# Finding the biaxial strain in the (001) plane that gives ScZrGa2 (Pmmm) the wanted volume per atom

To find the biaxial strain in the (001) plane that gives ScZrGa2 (Pmmm) a volume per atom of 18.63 Å³ (within 0.04 Å³), I ran MACE with MACE-MPA-0 at several settings. The calculations can only be done at -2, -1, 0, +1 and +2 %, so those are the values to pick from.

At 0 %, the result was 18.82 Å³. The value so far is too high. We know that stretching a crystal usually gives it more volume. So I tried -1 % next. It gives 18.65 Å³. This lies within the tolerance of the target. The search took two runs.